For HfNb2CN2 (Imm2), the strain along [010] under uniaxial stress is sought at which the uniaxial stress equals 6.28 GPa within 1.00 GPa. All runs use PET-MAD-S 1.6 in UPET. Runs exist for -2.4, -1.2, +1.2 and +2.4 % only.

Starting at +2.4 % yields 11.14 GPa.
It is known that more stretching needs more tensile stress. With the current value too high, the next run uses +1.2 % and yields 5.93 GPa.
With that, the result lies within the tolerance, and the search stops after two runs.
An exact value of 6.28 GPa corresponds, by interpolation, to about +1.28 %.